**Search among crystals that contain zirconium for a wanted shear modulus**

The question was which of 10 crystals that contain zirconium would give a shear modulus of 24 GPa, with a tolerance of 4 GPa. Candidates were calculated one after the other with PET-OMat-S in UPET 0.3.1. The table below gives the formation energy for each candidate, taken from calculations made earlier.

```
candidate   structure  formation energy (eV/atom)
Zr3Hf2TiN4         Cm                     -1.4263
ZrTiSi2        Pmc2_1                     -0.8199
Zr2Hf2NbN5       R-3m                     -1.6574
ZrHf3N4         Pm-3m                     -1.8069
Zr2CoAg          Amm2                     -0.0930
ZrV3Si4            Pm                     -0.4864
ZrW3N4           C2/m                     -0.3882
Zr2CuPt        P4/mmm                     -0.5516
ZrTi9Ge6         Amm2                     -0.7157
ZrWSn2Se8        C2/m                     -0.5437
```

Earlier results for crystals that contain zirconium showed that those with a higher formation energy mostly had a lower shear modulus, and this guided the choice of candidates.

1. The first candidate was ZrTiSi2, whose shear modulus came out at 87 GPa.
2. Since the value was too high, the next candidate had a higher formation energy. This was Zr2CoAg, with a formation energy of -0.0930 eV/atom, and it gave 25 GPa.

With this result close enough to 24 GPa, the search among the crystals was complete.